Here the task is to find the share of Cl replaced by Br that brings the mean nearest-neighbour distance of CsGeCl3 (R3m) to 2.6649 Å, with a tolerance of 0.0080 Å. The runs are done with r2SCAN in VASP. The runs I have available cover 0, 33.3, 66.7 and 100 % and nothing in between.

Starting at 66.7 %, I find 2.7435 Å. The value is too high. With only one run I cannot yet tell in which direction to move, so I make a second run at 33.3 %, which gives 2.7048 Å. That moved in the right direction, though not far enough. The next run is at 0 %, further on, and gives 2.6689 Å. The result lies within the tolerance of the target, so I am done after three runs.